## Na2Se (antifluorite): determination of the biaxial strain in the (110) plane required for a specified volume per atom

The aim is to establish, by LDA calculations in CP2K, the biaxial strain in the (110) plane at which the volume per atom of Na2Se (antifluorite) equals 25.03 Å³ to within 0.05 Å³. Calculations can only be run at the following settings: -1, 0, +1 and +2 %.

A first calculation at 0 % yields 24.70 Å³. The result stands too low, and stretching a crystal usually gives it more volume. On that basis +1 % is chosen next and gives 25.05 Å³. The value falls within tolerance, which concludes the search after two runs. Interpolated between runs, the setting for exactly 25.03 Å³ is approximately +0.94 %.